**Finding the share of Sn replaced by Pb at which SnTe (rock salt) reaches a target Poisson's ratio**

Task: find the share of Sn replaced by Pb that gave SnTe (rock salt) a Poisson's ratio of 0.2303, to within 0.0010. The calculations were done with r2SCAN+rVV10 in the unnamed plane-wave code. Runs could be carried out only at 0, 25, 50, 75 and 100 %, so the search was restricted to these settings.

At 100 %, the first calculation gave 0.2473. With the first run at the end of the available range and its result too high, every remaining candidate lay on one side. We took 50 % next and obtained 0.2370.

Treating the last two results as lying on a straight line gave an estimate of about 17 %, so the next run was made at 25 %, yielding 0.2297. This was within the tolerance of the target, and the search ended after three runs.